**A worked example: number of layers and the band gap of W3Se2S4 (Cm)**

Here we search for one setting. What number of layers brings the band gap of W3Se2S4 (Cm) to 0.5 eV? We accept any result within 0.1 eV. The runs use the unnamed code with PBE+D3(BJ). Our choice is limited to 1, 2, 3 and 4 layers. Any other setting is outside what we can compute.

The first run is at 1 layer. It gives 1.8 eV. We started at the extreme setting. The value was too high. So we can only move in one direction, and 2 layers comes next. It gives 1.2 eV.

The last step went the right way, but not far enough. So we go further, to 3 layers. It gives 0.8 eV. The value improved but has not reached the target. We push on to 4 layers. This gives 0.4 eV. This is within the tolerance, and the search ends. In total we made four runs.